For InNi2 (P6_3/mmc), the change in volume per atom depends on the pressure. The search seeks a change in volume per atom of -2.9 %, within 0.1 %. The calculations use UPET 0.3.1 with PET-OMat-S. The possible settings are 1.5, 3, 4.5 and 6 GPa. Values between them were not calculated.

A first calculation at 6 GPa yields -3.8 %. A result that is too low at an extreme setting leaves settings on one side only. The search therefore continued with 4.5 GPa. This run gave -3.0 %. This is within the tolerance, and the search ended.